Which of 13 crystals that contain carbon has a density of states near the Fermi level of 0.240 states/eV per atom, within 0.020 states/eV per atom? The density of states near the Fermi level is calculated with PBEsol+SOC in GPAW 26.7.0 for one candidate at a time. Structural relaxation preceded these calculations and was done with PBE.

For every candidate the mean atomic mass is already known, as listed below.

| candidate | mean atomic mass (u) |
|---|---|
| TaNb3C4 (Cmmm) | 63 |
| TaNb2C3 (I4/mmm) | 67 |
| Cd3TeC (Pmmm) | 95 |
| SiC (Pm) | 20 |
| La3AlC (Pm-3m) | 91 |
| Si5C (P3m1) | 25 |
| Nb4CN3 (Pm-3m) | 53 |
| TaNbC2 (R-3m) | 74 |
| Si2GeC (Pmm2) | 35 |
| GeC (Pm) | 42 |
| TiTa2NbC4 (P2/m) | 69 |
| Hf4CN3 (Pm-3m) | 96 |
| WC (zinc blende) | 98 |

The choice is guided by earlier results for crystals that contain carbon: in these, a higher mean atomic mass mostly comes with a higher density of states near the Fermi level.

Calculated first, Hf4CN3 gives 0.266 states/eV per atom. Too high a result calls for a lower mean atomic mass, and La3AlC, with 91 u, gives 0.782 states/eV per atom. For La3AlC, the result moved away from the target, against the rule of thumb, so the mean atomic mass is evidently not all that counts. The search goes on. With the result above the target, SiC is chosen for its lower mean atomic mass of 20 u. It gives 0.192 states/eV per atom. On a straight line through the two latest results, the target lies near a mean atomic mass of 26 u. Among the remaining candidates, Si5C (25 u) is closest and yields 0.111 states/eV per atom. With Si5C, the result moved further from the target, against the guide, so the mean atomic mass alone does not settle the matter. The search goes on. Since the result is too low, the next candidate has a higher mean atomic mass. This is GeC, at 42 u, and it gives 0.230 states/eV per atom. The crystal thus meets the target within the tolerance, and the search ended.